For CuO (rock salt), we search for the pressure that yields a density of 7.307 g/cm³ within 0.020 g/cm³, running r2SCAN calculations in VASP 6.6.1. Only the settings 0, 4, 8, 12 and 16 GPa enter the calculations, so the answer must come from among them.

At 0 GPa, the first calculation yields 7.171 g/cm³. The current result is too low, and pressure raises the density. The next run therefore uses 8 GPa and yields 7.434 g/cm³. The linear estimate from the last two runs points to about 4.1 GPa. We run the nearest available setting, 4 GPa, and obtain 7.307 g/cm³. The search ends at 4 GPa, where 7.307 g/cm³ meets the target after three runs.